This search goes through 12 crystals of space group Immm, calculating the net spin moment per atom outside the frozen 4f shells of each in turn with PBE in VASP, until one reaches 1.42 μB within 0.04 μB. Listed below is the volume per atom for each candidate, taken from earlier calculations.

```json
[
  {"candidate": "Tm6GaCo2", "volume per atom (Å³)": 23.1},
  {"candidate": "Tm3Mn4Ge4", "volume per atom (Å³)": 17.6},
  {"candidate": "Dy3Mn2Sn9", "volume per atom (Å³)": 25.3},
  {"candidate": "Er3MnC4", "volume per atom (Å³)": 13.3},
  {"candidate": "TmAl6Fe6", "volume per atom (Å³)": 14.0},
  {"candidate": "Sm3Cr4Ge4", "volume per atom (Å³)": 20.2},
  {"candidate": "ErFe10Mo2", "volume per atom (Å³)": 13.2},
  {"candidate": "Sm2TmAl9Co2", "volume per atom (Å³)": 18.2},
  {"candidate": "ErIn6Fe6", "volume per atom (Å³)": 17.4},
  {"candidate": "Sm3Cr4Si2Ge2", "volume per atom (Å³)": 18.9},
  {"candidate": "TmFeSi2", "volume per atom (Å³)": 15.5},
  {"candidate": "SmTm2Ga4Ni4", "volume per atom (Å³)": 17.1}
]
```

Among crystals of space group Immm, earlier results show that a larger volume per atom mostly goes with a smaller net spin moment per atom outside the frozen 4f shells, and the choice follows this.

The first candidate is Tm6GaCo2, and its net spin moment per atom outside the frozen 4f shells comes out as 0.00 μB. With the value too low, ErFe10Mo2 is tried next for its smaller volume per atom of 13.2 Å³. Result: 1.40 μB. The search ends here, after two runs: this crystal meets the target, 1.42 μB.